Using MACE-MPA-0 in MACE 0.3.16, candidates from 14 crystals that contain rhodium are calculated one after another to find a bulk modulus of 91 GPa, within 5 GPa. Earlier calculations give the volume per atom of each candidate, as listed below.

| candidate | structure | volume per atom (Å³) |
|---|---|---|
| Ti2Al3Rh | Pmm2 | 15.39 |
| FeRh | CsCl type | 13.72 |
| Co4Rh | Immm | 11.79 |
| CoRh | C2/m | 12.76 |
| Al2Rh | P4/mmm | 16.85 |
| AlNiCuRh | Pmm2 | 12.67 |
| Fe5CuRh4 | P4/m | 13.47 |
| AuRhBi4 | I422 | 25.46 |
| TaRhWMo | F-43m | 15.92 |
| CoRh | P3m1 | 12.91 |
| Li2ScTaRh4 | R-3m | 14.63 |
| La3Rh3Sn2Sb | Amm2 | 23.28 |
| RhBiSO2 | P4mm | 16.48 |
| MgRh2O4 | spinel | 11.60 |

Guiding the choice is a trend seen in earlier results for crystals that contain rhodium, where a larger volume per atom mostly goes with a lower bulk modulus.

1. The first candidate is CoRh (C2/m), with a bulk modulus of 222 GPa.
2. This is too high, so a crystal with a larger volume per atom is next: La3Rh3Sn2Sb, with 23.28 Å³. It gives 91 GPa.

That value lies close enough to 91 GPa, and this crystal ends the search after two runs.